# Searching over the biaxial strain in the (0001) plane for a wanted in-plane stress of Na2LiCuSe2 (P-6m2)

Here we search for the biaxial strain in the (0001) plane that gives Na2LiCuSe2 (P-6m2) an in-plane stress of -1.258 GPa, to within 0.100 GPa. The calculations are done with r2SCAN, using the unnamed plane-wave code. Before we look for an answer, keep in mind that calculations can only be run at a fixed set of settings, namely -1, -0.5, +0.5 and +1 %.

The search starts at +0.5 %, where the result is 0.606 GPa. Let us use what we know from physics. The current value is too high, and more stretching needs more tensile stress. That points us toward -0.5 %, and the calculation gives -0.639 GPa. The last two runs define a straight line, and that line reaches the target near -1.00 %. The closest setting on offer is -1 %. It gives -1.315 GPa. We have reached -1.258 GPa within the tolerance, and the search ends here.